We ask at which pressure the density of Sn2Se6C (C222) reaches 4.24 g/cm³, within 0.03 g/cm³, and answer with PBE calculations in VASP. Runs are available at 0, 1.5, 3 and 4.5 GPa and at no other setting.

At 0 GPa, the first calculation yields 3.80 g/cm³. With the value too low, the study turns to the side that the physics favours, because pressure raises the density. It runs 3 GPa and obtains 4.25 g/cm³.

This falls inside the tolerance, and no further run is needed. Interpolation between the calculated points gives about 2.93 GPa for exactly 4.24 g/cm³.